The question is which of 13 crystals of four elements reaches a volume per atom of 19.09 Å³, with a tolerance of 0.70 Å³. Candidates are calculated individually with PBE in GPAW. The candidates and their known mean atomic mass are as follows.

| candidate | structure | mean atomic mass (u) |
|---|---|---|
| ZrTi2GeO8 | Imm2 | 32.3 |
| SrZrAl2O6 | R32 | 32.9 |
| Y2ZnP2Br2 | R3m | 66.4 |
| BaCuIrAs2 | I-4m2 | 108.6 |
| Al3BiAs2O12 | C2 | 35.1 |
| NbPb2SbO6 | Amm2 | 72.5 |
| Ga2Au2SeS3 | Pm | 88.6 |
| TiNbW3N5 | P3m1 | 76.2 |
| RbKPd3Te4 | Fdd2 | 106.0 |
| SiGe2PbO8 | P2 | 42.4 |
| CdW6PbSe6 | P-6 | 135.5 |
| CoNi2RuSi8 | P4mm | 41.8 |
| NbAlCuAg | P4mm | 72.8 |

Among crystals of four elements, a higher mean atomic mass has mostly gone with a larger volume per atom in earlier results. The choice of candidates follows this trend.

For the first candidate, ZrTi2GeO8, the volume per atom comes out as 11.05 Å³.

The result is too low, so the next candidate has a higher mean atomic mass: NbPb2SbO6, at 72.5 u. It gives 19.19 Å³.

After two runs, NbPb2SbO6 gives 19.19 Å³ and meets the target.